The share of Al replaced by Ga is sought at which AlP (zinc blende) has a maximum zone-centre vibration frequency of 433.8 cm⁻¹ (tolerance 0.2 cm⁻¹). Runs are done with PBEsol in GPAW. The available settings are limited to 0, 25, 50, 75 and 100 %, and no runs are possible in between.

Starting at 0 %, the result is 434.9 cm⁻¹. With 50 %, the next run gives 433.9 cm⁻¹. This follows from the first run, which used the outermost setting and returned a value that was too high, so only one side of the range was left to search. This agrees with the target within tolerance, which ends the search.